Search for the share of S replaced by Se that yields a target band gap in MnPtS4 (single layer)

For MnPtS4 (single layer), the share of S replaced by Se yielding a band gap of 0.637 eV to within 0.020 eV is sought. PBE+U calculations with FLEUR MaX-R8.1 are used for this purpose. The geometries used here were obtained from an earlier relaxation with PBE. Runs could be performed at 0, 25, 50 and 75 % only.

The first run, at 50 %, gives 0.173 eV.

The result is too low. Since a single run does not indicate which direction to take, a further calculation at 0 % is made, yielding 0.634 eV. The result falls within the tolerance, and the search was terminated at this point.